Screening of crystals that contain tin by density

Among 9 crystals that contain tin, a crystal with a density within 0.10 g/cm³ of 4.81 g/cm³ is sought. Each candidate is calculated in turn with PBEsol, using VASP.

The following table lists the mean atomic mass of each candidate, which is already available.

\begin{tabular}{lrr}
\hline
candidate & structure & mean atomic mass (u) \\
\hline
AgPd2Sn & P4/mmm & 109.9 \\
SiSnPbC & P3m1 & 91.5 \\
Sr2Li2AlSn & P6\_3mc & 55.8 \\
CdAg2SnSe4 & I-42m & 95.3 \\
ZrSnSe4 & I-4 & 87.6 \\
Na4TiZn2SnSe6S2 & Cm & 58.0 \\
MgAg2SnTe4 & Ama2 & 108.6 \\
Mg4Si2GeSnN8 & P1 & 28.5 \\
HfSi2Ge3Sn2O16 & Pmm2 & 39.4 \\
\hline
\end{tabular}

Since earlier results for crystals that contain tin mostly pair a higher mean atomic mass with a higher density, the candidates are chosen accordingly. Starting with MgAg2SnTe4, the result is 5.52 g/cm³. This lies above the target. With its lower mean atomic mass of 95.3 u, CdAg2SnSe4 is calculated next and gives 5.81 g/cm³. Against the rule of thumb, the value for CdAg2SnSe4 departs from the target. The mean atomic mass is therefore only a partial guide, and the search continues. Being above the target, this calls for a lower mean atomic mass. ZrSnSe4, at 87.6 u, gives 4.79 g/cm³. This crystal meets the target of 4.81 g/cm³ within the tolerance, and the search stops.